Tuning the volume per atom of SnGeSiC (Pmm2) by pressure

For SnGeSiC (Pmm2) we search for the pressure that gives a volume per atom of 16.287 Å³ within 0.100 Å³. Each run is an r2SCAN calculation in VASP 6.6.1. Only 0, 4, 8, 12 and 16 GPa are available as settings for a run.

At 0 GPa the result is 17.958 Å³. Our last value was too high, and since pressure lowers the volume per atom, we know where to look next. The run at 4 GPa gives 17.297 Å³. Going further in the same direction, we run at 12 GPa and obtain 16.279 Å³. The result lies within the tolerance, and we stop the search at this point.